**Targeting a prescribed volume per atom of YH2F (P4/mmm) via the pressure**

At which pressure does YH2F (P4/mmm) attain a volume per atom of 17.60 Å³ (tolerance 0.10 Å³)? This is addressed with PBE calculations performed in Quantum ESPRESSO. Calculations are available only at the following settings: 0, 1.5, 3 and 6 GPa.

Starting at 0 GPa, the calculation returns 19.80 Å³.

The result so far is too high. Given that pressure lowers the volume per atom, 1.5 GPa is chosen next and yields 19.15 Å³.

A straight line through the last two runs reaches the target at about 5.1 GPa. The nearest available setting, 6 GPa, gives 17.65 Å³.

This meets the target of 17.60 Å³ within tolerance, and the search stops.